Goal: find the pressure that brings the mean nearest-neighbour distance of Al4GaAsP4 (R3m) to 2.339 Å within 0.003 Å, using PET-OMat-S calculations in UPET. Only the following settings can be run: 0, 2, 4, 6 and 8 GPa.

At 0 GPa the result is 2.392 Å.

It is known that pressure usually brings the atoms closer together. The value I have is too high, so I stepped to 4 GPa on the appropriate side and obtained 2.355 Å.

A linear estimate from the last two points puts the target near 5.7 GPa. I ran the closest setting, 6 GPa, and got 2.340 Å.

That meets the target within tolerance. I ended the search after three runs.